This search concerns 12 crystals that contain gallium, of which one with a minimum direct gap within 0.1 eV of 1.3 eV is to be found. Each candidate is evaluated separately in GPAW 26.7.0 with PBE. The geometries were taken from an earlier relaxation with LDA.

The mean atomic mass of each candidate is already known and is listed below.

```
candidate,mean atomic mass (u)
GaCuSe2 (I-42d),72.8
Al2Ga3P5 (Cm),41.8
TaGaO4 (C2),52.4
AlGa2N3 (P3m1),34.7
Al2GaInS6 (Cm),43.1
Ga6Sb2As3P (Pmm2),76.5
GaP (R-3m),50.3
AlGaIn4N6 (P3m1),53.3
Al4GaP5 (Imm2),33.3
Al2GaInSe6 (Cm),71.2
GaIn3O6 (R3),51.0
ScAl2GaN4 (P3m1),28.1
```

Earlier results for crystals that contain gallium show that those with a higher mean atomic mass mostly have a smaller minimum direct gap. This is used to guide the choice of candidates.

1. Starting with ScAl2GaN4, a value of 3.0 eV was obtained.
2. Since the value was above the target, AlGaIn4N6 was tried next, with a higher mean atomic mass of 53.3 u. The result was 0.4 eV.
3. A straight line through the last two results put the target at a mean atomic mass of about 44.6 u. Of the remaining candidates, Al2GaInS6 came nearest (43.1 u) and gave 2.4 eV.
4. A linear estimate from the last two points places the target near a mean atomic mass of 48.7 u. The closest remaining candidate is GaP, at 50.3 u, which yielded 1.3 eV.

The result lies within the tolerance, and the crystal is taken as the one that was looked for.